**Searching crystals that contain nitrogen for a given formation energy**

Using PBEsol+D3 calculations in SIESTA 5.4.2, one crystal at a time, we look among 14 crystals that contain nitrogen for a formation energy of −0.6931 eV/atom, within 0.0500 eV/atom.

Earlier calculations give the volume per atom of each candidate, as listed in the table below.

```json
[
  {"candidate": "Ge3Sn3N8 (Pm)", "volume per atom (Å³)": 14.38},
  {"candidate": "Li4NF (I4_1/a)", "volume per atom (Å³)": 9.55},
  {"candidate": "Si4GeSnN8 (Pm)", "volume per atom (Å³)": 11.70},
  {"candidate": "Ga3P2N (Cc)", "volume per atom (Å³)": 16.74},
  {"candidate": "AlGa2In3N6 (Cm)", "volume per atom (Å³)": 13.24},
  {"candidate": "Ga2PN (Cm)", "volume per atom (Å³)": 15.42},
  {"candidate": "In4As2PN (Pm)", "volume per atom (Å³)": 23.80},
  {"candidate": "Ca2ZnN2 (I4/mmm)", "volume per atom (Å³)": 15.26},
  {"candidate": "Si2GeN4 (P2_1/m)", "volume per atom (Å³)": 11.14},
  {"candidate": "Ga6SbAs3N2 (P3m1)", "volume per atom (Å³)": 19.62},
  {"candidate": "Si2N2O (Cmc2_1)", "volume per atom (Å³)": 11.67},
  {"candidate": "Si3Ge3N8 (Pm)", "volume per atom (Å³)": 11.46},
  {"candidate": "InN (wurtzite)", "volume per atom (Å³)": 15.64},
  {"candidate": "AlGa3In2N6 (P31m)", "volume per atom (Å³)": 12.47}
]
```

For crystals that contain nitrogen, earlier results indicate that volume per atom and formation energy mostly rise together: those with a larger volume per atom tend to have a higher formation energy. We let this steer the search.

1. For Si3Ge3N8, our first candidate, the result is −0.8312 eV/atom.
2. Since the result is too low, we choose AlGa3In2N6, whose volume per atom of 12.47 Å³ is larger. The calculation gives −0.7188 eV/atom.

This is the crystal we were looking for, and it took two runs to find it.